Selecting one of the crystals that contain antimony by its mean nearest-neighbour distance

We have 8 crystals that contain antimony. We want one whose mean nearest-neighbour distance is 2.6276 Å, give or take 0.0200 Å. The mean nearest-neighbour distance comes from LDA calculations in GPAW 26.7.0, one crystal after another. The mean atomic mass is already known for each candidate. The table lists it.

```
candidate	structure	mean atomic mass (u)
LaAgSb2	P4/nmm	123
InSb	CsCl type	118
HfIrSb	half-Heusler	164
AlGa2InSb4	P3m1	96
Ga4SbP3	P6_3mc	62
In4Sb2AsP	I-4	101
TaSbC2	P6_3mc	82
NbRuSb	half-Heusler	105
```

We use a trend from earlier results. In crystals that contain antimony, the mean nearest-neighbour distance is mostly larger when the mean atomic mass is higher. We start with TaSbC2. The result is 2.0739 Å. Below the target. Next candidate: LaAgSb2, with a higher mean atomic mass of 123 u. Result: 2.9729 Å. A straight line through the last two results reaches the target at a mean atomic mass near 107 u. The closest candidate still left is NbRuSb (105 u), which gives 2.6298 Å. The result is within the tolerance of the target. We have found the crystal.